At which pressure does SiGe (P3m1) attain a lattice parameter c of 12.898 Å within 0.010 Å? I address this question with PBEsol in GPAW. I could only run calculations at 0, 1, 2 and 4 GPa, so the answer is restricted to these settings.

A first calculation at 0 GPa results in 12.921 Å.

At this point my result was too high. It is known that pressure usually shortens the lattice parameters, so the next setting I chose was 1 GPa, and it yielded 12.872 Å.

Neither 0 GPa nor 1 GPa reaches 12.898 Å within the tolerance, although these neighbouring settings enclose it. I therefore report 0 GPa, whose result of 12.921 Å is the closest. From a linear interpolation between the two results, the target would be met at about 0.5 GPa.